**Tuning the mean nearest-neighbour distance of MoS2 (single layer) by varying the biaxial strain in its plane**

Search over biaxial strain in its plane for MoS2 (single layer), target mean nearest-neighbour distance 2.3673 Å within 0.0030 Å, using Stillinger-Weber in LAMMPS. Settings other than -2.4, -1.2, 0, +1.2 and +2.4 % cannot be run.

Run 1, at 0 %, gives 2.3811 Å. The result so far is too high, and stretching a crystal usually moves its atoms apart. -2.4 % is therefore next and gives 2.3538 Å. A straight line through the last two results points to about -1.2 %. -1.2 % is the nearest setting and gives 2.3675 Å. This lies within tolerance. No further runs are needed.